We now use MACE and MACE-MPA-0 to find out at what strain along [001] under uniaxial stress the density of ZrWC2 (Pmm2) comes to 10.71 g/cm³, allowing a tolerance of 0.01 g/cm³. We are limited to a fixed set of settings here, namely -3, -2, -1 and 0 %, so no other values can be chosen.

At 0 %, the first run comes out at 10.66 g/cm³. With the value currently too low, we can use the fact that stretching a crystal usually lowers its density. This points us to −1 %, which gives 10.71 g/cm³. This is near enough to 10.71 g/cm³, so we stop after two runs.